## Which of the crystals of space group P6_222 has the wanted longitudinal speed of sound

Using MACE with MACE-MPA-0, the longitudinal speed of sound is calculated for one of 11 crystals of space group P6_222 after another, until one comes within 0.2 km/s of 4.6 km/s. The mean nearest-neighbour distance of each candidate comes from earlier calculations and is collected in the following table.

| candidate | mean nearest-neighbour distance (Å) |
|---|---|
| CaSeO4 | 1.80 |
| MoPb2 | 2.99 |
| Mg2Pd | 2.76 |
| CrSi2 | 2.45 |
| MoSn2 | 2.88 |
| VSi2 | 2.47 |
| Mg2Co | 2.64 |
| CaTeO4 | 1.93 |
| TiSi2 | 2.54 |
| VGa2 | 2.60 |
| SiO2 | 1.62 |

Earlier results for crystals of space group P6_222 show that those with a larger mean nearest-neighbour distance mostly have a lower longitudinal speed of sound, which helps guide the choice.

1. Starting with SiO2, the calculation gives 8.9 km/s.
2. Since the result is above the target, a crystal with a larger mean nearest-neighbour distance comes next. VSi2, at 2.47 Å, gives 9.5 km/s.
3. With VSi2, the result went the wrong way. The mean nearest-neighbour distance alone does not decide the outcome, and the search carries on. To bring the value down, a crystal with a larger mean nearest-neighbour distance is needed. MoPb2, with a mean nearest-neighbour distance of 2.99 Å, gives 3.0 km/s.
4. A linear estimate from the last two results points to a mean nearest-neighbour distance of about 2.86 Å. MoSn2, at 2.88 Å, is the nearest of those left, and its result is 4.2 km/s.
5. The last two results, joined by a straight line, suggest a mean nearest-neighbour distance of about 2.84 Å. Next is therefore Mg2Pd, at 2.76 Å, the nearest remaining candidate, giving 4.7 km/s.

This is the crystal that was being looked for, so the search ends here.